## Tuning the density of LiCl (rock salt) by share of Cl replaced by Br

The aim is to find the share of Cl replaced by Br that gives LiCl (rock salt) a density of 3.249 g/cm³, to within 0.060 g/cm³. Runs with PBE in Quantum ESPRESSO settle the question. Runs are available only at the following settings: 0, 25, 50, 75 and 100 %.

The search starts at 100 %, which gives 3.448 g/cm³.
Since the first value, taken at one end of the available settings, was too high, the remaining candidates all lie on a single side. Next comes 50 %, and it gives 2.812 g/cm³.
The last two runs, joined by a straight line, give an estimate of about 84 %. The next run therefore goes to 75 %, the nearest available setting, giving 3.142 g/cm³.
Here the search runs out of settings. The result for 75 % and the result for 100 % sit on either side of 3.249 g/cm³, but neither is within the tolerance. Of the two, 75 % comes closest with 3.142 g/cm³. Joining the two results with a straight line reaches 3.249 g/cm³ near 84 %.